## LiZnAs (half-Heusler): uniaxial stress against strain along [110] under uniaxial stress

This search varies the strain along [110] under uniaxial stress for LiZnAs (half-Heusler). The target is a uniaxial stress of 0.9 GPa, give or take 0.2 GPa. The calculations use SevenNet-l3i5 in SevenNet. The settings available for runs are -2, -1, +1 and +2 %, and no others.

At -2 %, the first run yields -1.6 GPa. The value so far is too low. We know that more stretching needs more tensile stress. This points to +1 % as the next setting. It gives 0.8 GPa. This falls within the tolerance of the target value, 0.9 GPa. The search ends after two runs.